**Screening crystals of space group P2/m for a target Young's modulus**

Goal: find a crystal among 10 crystals of space group P2/m with a Young's modulus of 55 GPa ± 2 GPa. Each candidate gets its own PBE+D3(BJ) run in VASP 6.6.1. Here is the mean nearest-neighbour distance for each candidate, taken from earlier calculations.

| candidate | mean nearest-neighbour distance (Å) |
|---|---|
| PtSnSe2S2 | 2.4783 |
| ZrSnSe4 | 2.6980 |
| ZrSnSe2S2 | 2.6209 |
| HfPtS4 | 2.4413 |
| Hf3TiS8 | 2.4867 |
| HfPtSe2S2 | 2.4882 |
| ZrSeS | 2.6005 |
| CaMgCl4 | 2.5501 |
| MgCdCl4 | 2.5373 |
| NiSbTe4 | 2.6973 |

Among crystals of space group P2/m, a larger mean nearest-neighbour distance has mostly gone with a lower Young's modulus in earlier results, so the search uses that as a guide.

The first run is for Hf3TiS8: 72 GPa. Too high. Going to a larger mean nearest-neighbour distance, I picked ZrSeS (2.6005 Å), which gives 65 GPa. That's too high, so next is a crystal with a larger mean nearest-neighbour distance: NiSbTe4, at 2.6973 Å. It gives 55 GPa. That is the one. Finished after three runs.